The question was which of 9 crystals with the half-Heusler structure would give a formation energy of −0.64 eV/atom, with a tolerance of 0.03 eV/atom. Candidates were calculated one after the other with revTPSS in VASP.

For each candidate, the volume per atom was available from previous calculations. These values are listed here.

| candidate | volume per atom (Å³) |
|---|---|
| ZrPtSi | 18.728 |
| PtRhSi | 14.679 |
| TiPtSi | 16.662 |
| HfPtSi | 18.348 |
| CoPtSi | 13.462 |
| PtIrSi | 14.787 |
| MnCoTe | 16.048 |
| PdPtSi | 15.145 |
| MnCoS | 12.953 |

Previous results for crystals with the half-Heusler structure pointed to a lower formation energy in those with a larger volume per atom, and this served as the guide for the search.

We started with ZrPtSi, which gave −0.99 eV/atom. That was too low, so a crystal with a smaller volume per atom came next: TiPtSi, whose volume per atom was 16.662 Å³. It gave −0.89 eV/atom. The result was below the target, and we moved to a smaller volume per atom with PtIrSi (14.787 Å³), which gave −0.65 eV/atom. This was the crystal in question, found after three runs.